## Target minimum direct gap of Si3Sn (Fmm2) via control of thickness of a hydrogen-capped film with (010) faces

The question is at which thickness of a hydrogen-capped film with (010) faces the minimum direct gap of Si3Sn (Fmm2) equals 0.6 eV, to within 0.1 eV. It is answered by optB88-vdW calculations carried out in CP2K. Runs are available only at the following settings: 4.8, 9.6, 14.5 and 19.3 Å.

The initial calculation at 14.5 Å yields 0.8 eV. The value is too high, and the direction of change is not yet known. A second run at 9.6 Å gives 1.1 eV. The opposite direction is required. At 19.3 Å, the value is 0.6 eV. The search is terminated: the tolerance is satisfied after three runs.